We used UPET with PET-OMAD-S to work out which biaxial strain in the (110) plane gave PdSe2 (Pa-3) a strain normal to the plane of -0.9 %, allowing 0.2 % either way. Only the settings -1.5, -0.75, +0.75 and +1.5 % are admissible for the calculations.

At +1.5 %, the starting point, the calculation gave -1.9 %. Since a crystal that is stretched in a plane usually gets thinner across it, and our value was too low, we went to -0.75 % next. It came out at 1.1 %.

A straight line through the last two runs reached the target at about +0.75 %. The nearest setting available was +0.75 %, and it gave -1.0 %. That fell inside the tolerance, and we were done after three runs.